# Control of volume per atom in WMoO6 (Pmm2) by strain along [001] under uniaxial stress

Using Quantum ESPRESSO at the PBEsol level, we search for the strain along [001] under uniaxial stress at which WMoO6 (Pmm2) attains a volume per atom of 13.858 Å³, to within 0.010 Å³. The settings considered here are limited to -0.75, 0, +0.75 and +1.5 %.

Starting at 0 %, we obtain 13.934 Å³. The present value is too high. Because stretching a crystal usually gives it more volume, the appropriate next setting is -0.75 %, and this yields 13.863 Å³. The result agrees with 13.858 Å³ to within the tolerance, so the search ends here, after two runs in total.